Search for the shear strain between [010] and [001] at which YSc4InN6 (Cm) reaches a given mean nearest-neighbour distance

For YSc4InN6 (Cm), the shear strain between [010] and [001] is varied until the mean nearest-neighbour distance comes to 2.2321 Å within 0.0007 Å. Runs use VASP 6.6.1 with PBEsol. Runs are possible only at 0, +1.2, +2.4 and +3.6 %.

Starting at 0 %, the result is 2.2410 Å. The first run used an end of the available range and gave a value above the target. Only settings on one side remain, so +1.2 % is run next. It gives 2.2364 Å. From a straight line through the last two results, the target lies near +2.3 %. At +2.4 %, the closest available setting, the result is 2.2317 Å. This is within the tolerance, so the search ends.